## Sn6Te2Se3S (C2/m): adjusting biaxial strain in the (001) plane to reach a set in-plane stress

The in-plane stress of Sn6Te2Se3S (C2/m) should come to 1.02 GPa, within 0.20 GPa. The biaxial strain in the (001) plane that achieves this is sought with PBEsol in VASP 6.6.1. At -2.4, -1.2, +1.2 and +2.4 % a run is possible, and at no other setting.

Run one: +2.4 %, giving 1.82 GPa.

The value so far is too high. Since more stretching needs more tensile stress, the next setting is −1.2 %. It gives −1.09 GPa.

Drawing a straight line through the last two results puts the target at about +1.4 %. The run at +1.2 %, the nearest setting, gives 0.98 GPa.

Close enough to 1.02 GPa. The search stops after three runs.